## Which of the crystals of space group I4/mcm has the wanted band gap

Our target is a band gap of 8.01 eV, with a tolerance of 0.30 eV, somewhere among 12 crystals of space group I4/mcm. We calculate the candidates one by one with LAK in VASP 6.6.1.

We start from the mean nearest-neighbour distance of the candidates, taken from earlier calculations and collected in the table below.

```
candidate  mean nearest-neighbour distance (Å)
KHBr2                                     2.13
SrBe2N2                                   1.87
KHCl2                                     1.97
MgPbSe2                                   2.80
Zr2Ni                                     2.76
SrPbO3                                    2.27
Zr2Ga                                     2.86
BaBe2N2                                   1.92
KHF2                                      1.53
CaBe2N2                                   1.82
BaPbO3                                    2.32
CaPbO3                                    2.23
```

To choose the next candidate, the workflow relies on earlier results for crystals of space group I4/mcm: in these, a larger mean nearest-neighbour distance mostly comes with a smaller band gap. The first candidate is BaBe2N2, and its band gap comes out as 1.73 eV. Since the value is too low, we pick KHF2, whose mean nearest-neighbour distance is smaller at 1.53 Å. The calculation gives 7.80 eV. This is the crystal the search was looking for.